This experiment searches 12 films that contain carbon for a work function of 4.39 eV, with a tolerance of 0.04 eV. The work function of each candidate is obtained separately with LDA in Quantum ESPRESSO 7.5.

Earlier calculations give the following values of mean nearest-neighbour distance for the candidates.

| candidate | crystal structure | film | mean nearest-neighbour distance (Å) |
|---|---|---|---|
| TiWCN(11-20) | P3m1 | 8.6 Å | 2.06 |
| Hf2CN(10-10) | R-3m | 4.6 Å | 2.08 |
| HfMoCN(11-20) | P3m1 | 7.4 Å | 2.08 |
| HfC(001) | – | 12 Å, Hf at the surface | 2.25 |
| Ta5VC6(100) | C2/m | 19.8 Å | 2.13 |
| TiVCN(11-20) | R3m | 4.4 Å | 1.97 |
| Hf3CN2(10-10) | P-3m1 | 5.5 Å | 2.05 |
| WMoC2S2(010) | Cm | 5.6 Å | 1.89 |
| Hf3Nb2C5(001) | – | 12 Å, Nb at the surface | 2.16 |
| Zr2AlC(11-20) | P6_3/mmc | 6.5 Å | 2.27 |
| TaNbC2(11-20) | R-3m | 9.4 Å | 2.14 |
| Ti4Si3C(001) | – | 10 Å, C at the surface | 2.29 |

Earlier results for films that contain carbon show that those with a larger mean nearest-neighbour distance mostly have a smaller work function. This guides the choice of candidates.

The first candidate is Hf3CN2(10-10), and its work function comes out at 4.04 eV. Below target. Next: TiVCN(11-20), smaller mean nearest-neighbour distance (1.97 Å). Result: 4.26 eV. Linear estimate from the last two results: a mean nearest-neighbour distance of about 1.92 Å. The closest candidate left is WMoC2S2(010), at 1.89 Å, which gives 5.52 eV. Search concluded without a match. On the results so far and the selection rule, the sought crystal should have a mean nearest-neighbour distance between 1.89 Å and 1.97 Å, yet none of the remaining candidates falls within that interval. The closest value obtained was that of TiVCN(11-20), at 4.26 eV.